At which pressure does the band gap of GaHgCl4 (P-1) come to 4.25 eV, within 0.01 eV? We run GLLB-SC calculations in GPAW to find out. A relaxation with HSE06+D3 provides the crystal structures for these calculations. At present the workflow accepts just the settings 0, 1, 2 and 4 GPa.

At 0 GPa, the first calculation yields 4.53 eV. At the outermost setting the first run gives a value that is too high. The remaining candidates all lie on one side, and the next run, with 1 GPa, gives 4.38 eV. By a linear estimate, the target lies at about 1.9 GPa. The run at 2 GPa, the nearest available setting, gives 4.31 eV. We move in the right direction but fall short, so the next run is at 4 GPa, further on. It yields 4.25 eV. The run at 4 GPa gives 4.25 eV and meets the target of 4.25 eV. The search takes four runs.